**Search among point defects in crystals that contain aluminium for a target substitution energy**

Task: find which of 12 point defects in crystals that contain aluminium has a substitution energy of 2.540 eV, within 0.100 eV. The substitution energy is calculated for one candidate at a time with MACE-MPA-0+D3(BJ) in MACE.

Starting point: change in volume per atom per candidate, from earlier calculations.

| candidate | crystal structure | defect | change in volume (%) |
|---|---|---|---|
| Al3NO3 | R-3m | C-doped, cell of 28 atoms | 1.0 |
| MnAlFe2 | Immm | Ga-doped, +0.75% biaxial strain in the (100) plane, cell of 32 atoms | 0.2 |
| Sc3AlN4 | I4/mmm | C-doped, cell of 32 atoms | 0.9 |
| Al2In3As5 | R3m | Hg-doped, cell of 40 atoms | -0.1 |
| AlSe | P-6m2 | P-doped, cell of 32 atoms | -0.2 |
| Al2In2AsP3 | Pm | Si-doped, cell of 32 atoms | -0.3 |
| ZnAl2O4 | spinel | Sn-doped, cell of 28 atoms | 3.0 |
| AlInCu2O4 | C2/m | Ge-doped, cell of 32 atoms | 0.9 |
| YScAl2N4 | R-3m | S-doped, cell of 32 atoms | 3.4 |
| AlGa2SbP2 | P3m1 | S-doped, cell of 24 atoms | 0.3 |
| Al2GaInN4 | I-4 | Ge-doped, cell of 32 atoms | 0.7 |
| Al5InP6 | Cm | Ga-doped, cell of 24 atoms | 0.1 |

In earlier results for point defects in crystals that contain aluminium, changes in volume per atom and substitution energies mostly moved in the same direction: a larger change in volume per atom, a higher substitution energy. This trend guides the selection here.

1. Run 1: Ga-doped Al5InP6, 0.386 eV.
2. The result is too low. C-doped Al3NO3, with a larger change in volume per atom (1.0 %), follows and gives 4.010 eV.
3. Linear estimate from the last two points: change in volume per atom about 0.6 %. The closest remaining candidate is Ge-doped Al2GaInN4, at 0.7 %, which yields 2.595 eV.

The search ends here with this crystal. Total: three runs.